Which of 8 crystals of space group P3m1 has a formation energy of −2.0398 eV/atom, within 0.0400 eV/atom? The formation energy is calculated for one candidate at a time, with PBEsol in VASP 6.6.1.

For all candidates, the mean atomic mass is known beforehand. The values are listed below.

```
candidate  mean atomic mass (u)
ZnCdGeO3                  49.74
CoNiIrSi6                 53.15
ScTiN2                    30.21
CuBiTe2                  131.93
GaAuTeSe                 118.32
SiGePb2O8                 53.59
MgSnPbSe3                 97.85
AlPbP                     88.39
```

In the earlier results for crystals of space group P3m1, the formation energy was mostly higher for crystals whose mean atomic mass is higher. This trend guided the order in which candidates were examined.

The search begins with GaAuTeSe, which gives −0.1466 eV/atom. The last value lies above the target. Moving to a lower mean atomic mass, ScTiN2 (30.21 u) is calculated, and −2.0313 eV/atom is obtained. The target −2.0398 eV/atom is thereby met, so this crystal was taken as the one looked for.